# Search among crystals of three elements for a specified minimum direct gap

This entry records the search for a crystal, among 14 crystals of three elements, with a minimum direct gap of 0.561 eV, within 0.100 eV. The minimum direct gap is calculated with r2SCAN+D3(BJ) in GPAW, one candidate at a time. The structural parameters on which these values rest were obtained in an earlier relaxation with PBE+D3(BJ).

The values of the mean atomic mass, known beforehand for all candidates, are given in the table below.

| candidate | structure | mean atomic mass (u) |
|---|---|---|
| SnSeS | P1 | 76.6 |
| AlH3O3 | P2_1/c | 11.1 |
| Bi2Te2Se | R3m | 150.4 |
| In8Se7S | P3m1 | 94.0 |
| LiInO2 | P4/nmm | 38.4 |
| CuAsBr4 | C2/m | 76.3 |
| BiBrO | P4/nmm | 101.6 |
| Bi3SbTe6 | Pm | 151.4 |
| BiSbTe3 | R3m | 142.7 |
| Ga3InSe4 | P3m1 | 80.0 |
| CuSbCl4 | C2/m | 54.5 |
| SnSeS | Cm | 76.6 |
| AlGa5N6 | P-6m2 | 38.3 |
| GaTlS2 | P-6m2 | 84.6 |

For crystals of three elements, previous results show a tendency for the minimum direct gap to be smaller where the mean atomic mass is higher. This is used to guide the search.

The search begins with AlH3O3, for which the calculated minimum direct gap is 6.366 eV.

With the value too high, Bi3SbTe6 is chosen next for its higher mean atomic mass of 151.4 u. The calculation returns 0.449 eV.

Linear estimation from the two latest results points to a mean atomic mass near 148.7 u. The remaining candidate closest to this is Bi2Te2Se (150.4 u), for which the result is 0.590 eV.

The deviation from the target is within the tolerance, which identifies this crystal as the one sought.